Finding the biaxial strain in the (001) plane at which AlP (zinc blende) reaches a given minimum direct gap

Using FLEUR and WC, we sought the biaxial strain in the (001) plane at which the minimum direct gap of AlP (zinc blende) comes to 3.24 eV, with a tolerance of 0.02 eV. Structures were relaxed beforehand with PBEsol. No setting other than -2, -1, 0, +1 and +2 % can be run.

The first run, at 0 %, gives 3.15 eV.

That is too low, and one run does not show which way to go, so a second run follows at −2 %. It gives 3.23 eV. The target, 3.24 eV, is met within tolerance, and the search ends.